How the lattice parameter a of ZrTi3O8 (Cm) depends on share of O replaced by S: status of the search

My target is a lattice parameter a of 11.32 Å for ZrTi3O8 (Cm), with a tolerance of 0.04 Å. I vary the share of O replaced by S and calculate each setting with PBEsol in VASP 6.6.1. For this question I am limited to the settings 0, 12.5, 87.5 and 100 %, and I cannot place runs between them.

I started at 87.5 %, which gives 11.09 Å. The value is too low so far. With only one point the direction is unknown, so next I calculated at 12.5 % and got 10.65 Å. The last step went the wrong way. The next run, at 100 % on the opposite side, gives 11.31 Å. That is close enough to the target of 11.32 Å, and the search ends here.